**A target volume per atom among crystals of three elements**

Among 9 crystals of three elements, one with a volume per atom of 11.4 Å³, within 0.6 Å³, is wanted. Calculations with vdW-DF-cx in SIESTA 5.4.2 treat one candidate at a time.

The candidates and their known mean atomic masses appear in the table.

| candidate | mean atomic mass (u) |
|---|---|
| GeSn4C3 (P3m1) | 72.9 |
| Sc2SnTe4 (R3m) | 102.7 |
| InCu2Sb (P-6m2) | 90.9 |
| Ta2Se4S (Cm) | 101.4 |
| HfNiGe (half-Heusler) | 103.3 |
| MgZnO2 (R3m) | 30.4 |
| RuPbSe4 (Cmmm) | 104.0 |
| NbVC (P3m1) | 52.0 |
| Hf2NbN3 (Immm) | 82.0 |

Earlier work on crystals of three elements shows a common tendency. Those with the higher mean atomic mass mostly also have the larger volume per atom. The next candidate is chosen with this in mind.

1. Starting with HfNiGe, we obtain 16.4 Å³.
2. The next candidate, Hf2NbN3, has a lower mean atomic mass of 82.0 u, since the last result was too high. It gives 11.3 Å³.

This meets the target of 11.4 Å³ within the tolerance. The crystal sought has been found after two runs.